This search covered 8 crystals that contain lead and sought a minimum direct gap of 2.5 eV, within 0.1 eV. Each candidate was calculated individually with GLLB-SC using GPAW. Structural relaxation had been performed beforehand with LDA. For all candidates, the mean atomic mass was available beforehand and is listed below.

| candidate | structure | mean atomic mass (u) |
|---|---|---|
| HgPbTeSe | P3m1 | 154 |
| CdPbTeSe | P3m1 | 132 |
| PbTe | rock salt | 167 |
| ZnPbTeSe | P3m1 | 120 |
| SnPbO3 | P4mm | 75 |
| MgPbSe2 | P3m1 | 97 |
| Pb4Te2SeS | C2/m | 149 |
| PbZrO3 | P4mm | 69 |

Among crystals that contain lead, a higher mean atomic mass had mostly gone with a smaller minimum direct gap in earlier results, and this was used to select the next candidate.

For SnPbO3, calculated first, the minimum direct gap came out as 4.5 eV.

The value lay above the target, and the search moved to a higher mean atomic mass. The candidate ZnPbTeSe, with a mean atomic mass of 120 u, gave 1.6 eV.

Drawing a straight line through the last two results gave an estimated mean atomic mass of about 106 u. The closest remaining candidate was MgPbSe2, with 97 u, which gave 2.5 eV.

The search among crystals ended here, as this candidate matched the target within the tolerance.